### Search among crystals of space group C2/m that contain oxygen for a target volume per atom

This search looked among 8 crystals of space group C2/m that contain oxygen for one with a volume per atom of 11.724 Å³, within 0.200 Å³. Candidates were calculated one after another using PET-OMAD-S in UPET 0.3.1.

The following table lists the mean atomic mass of each candidate, which was known before any calculation.

| candidate | mean atomic mass (u) |
|---|---|
| Ti3SiO8 | 25 |
| Al3Cu2AgO6 | 34 |
| In2O3 | 56 |
| KCuO2 | 34 |
| LiCuO2 | 26 |
| NaCuO2 | 30 |
| CdSn2O3 | 66 |
| Hf3TiO8 | 59 |

In earlier results for crystals of space group C2/m that contain oxygen, those with a higher mean atomic mass mostly also had a larger volume per atom, and this trend guided the search.

The search began with KCuO2, whose volume per atom came out as 14.630 Å³. Being too high, this pointed to a crystal with a lower mean atomic mass. The choice was Ti3SiO8, with 25 u, and it gave 9.665 Å³. From the last two results, a straight line pointed to a mean atomic mass of about 29 u. The remaining crystal closest to this was NaCuO2, with 30 u. Its result was 11.621 Å³. This crystal met the target of 11.724 Å³ and was therefore the one sought.